We seek, among 14 crystals that contain nitrogen, a crystal with an elastic constant C44 of 85 GPa to within 5 GPa. Each candidate is calculated in turn with MACE-MPA-0, using MACE.

For each of the candidates, the formation energy has been determined in previous calculations. The values are as follows.

```
candidate         formation energy (eV/atom)
Ni8CN (P4/mmm)                        0.1050
ZrHf2CN2 (I4mm)                      -1.5859
YSc4N5 (R-3m)                        -1.8828
MgSnN2 (P-6m2)                       -0.2954
Ti3N2 (R-3m)                         -1.5105
Hf2V3N5 (R-3m)                       -1.3353
ZrNb5CN5 (P4mm)                      -1.0244
Zr2TiVN4 (P4mm)                      -1.5173
ScIn6BN8 (P-42m)                     -0.1732
MgSnN2 (I-42d)                       -0.3914
GdY2N3 (P-3m1)                       -1.7115
AlGa2AsN2 (P3m1)                     -0.4855
YSc2Al2N5 (R-3m)                     -1.5069
RbTaCuN2 (P-4m2)                     -0.3213
```

Earlier results for crystals that contain nitrogen show that those with a higher formation energy mostly have a lower elastic constant C44. This guides the choice among the candidates.

1. The first candidate is ZrHf2CN2, whose elastic constant C44 comes out as 151 GPa.
2. To bring the result down, a crystal with a higher formation energy is chosen, namely MgSnN2 (I-42d) at -0.3914 eV/atom, and it yields 87 GPa.

This meets the target 85 GPa within the tolerance, and the search among the crystals concludes after two runs.